**Setting the ionisation energy of Ga2In2BiP3 (Cm) through the thickness of a film with (010) faces**

We search for the thickness of a film with (010) faces that brings the ionisation energy of Ga2In2BiP3 (Cm) to 4.708 eV ± 0.020 eV. All runs use PBEsol in the unnamed code. The available settings are 4.1, 6.1, 8.2 and 10.2 Å. No other settings can be run.

The first run, at 8.2 Å, gives 4.779 eV.

This lies above the target. A second setting, 10.2 Å, is tried to find the direction. The result is 4.696 eV.

The result meets the target of 4.708 eV within the tolerance. The search ends after two runs.